## Dependence of the width of the top valence band of Si (P6_3/mmc) on the isotropic strain

For Si (P6_3/mmc), the isotropic strain is varied until the calculated width of the top valence band equals 3.69 eV within 0.02 eV. All runs use r2SCAN in the unnamed plane-wave code. Calculations are available only at the settings -1.06, 0, +0.92 and +2.72 %.

A first calculation at 0 % gives a value of 3.56 eV. This is too low. A single run does not show which way the setting should move, so a second run is made at +0.92 %. It gives 3.45 eV. From the last two runs, a linear estimate puts the target at roughly −1.09 %. At −1.06 %, the nearest setting available, the result is 3.69 eV. The result falls within the tolerance, which ends the search after three runs.